Locating the pressure at which Sc2GeTe3Se (Imm2) attains a given lattice parameter c

Using r2SCAN in the unnamed plane-wave code, we determined the pressure required for the lattice parameter c of Sc2GeTe3Se (Imm2) to equal 11.614 Å within 0.009 Å. Runs are available at 0, 0.5, 1 and 1.5 GPa and at no other settings.

We began at 0 GPa, which yielded 11.701 Å.

The value obtained so far was too high. Since pressure usually shortens the lattice parameters, the next run used 1 GPa, which gave 11.562 Å.

The last two results, joined by a straight line, point to about 0.63 GPa. A calculation at the nearest available setting, 0.5 GPa, gave 11.610 Å.

With this value inside the tolerance, the search was concluded.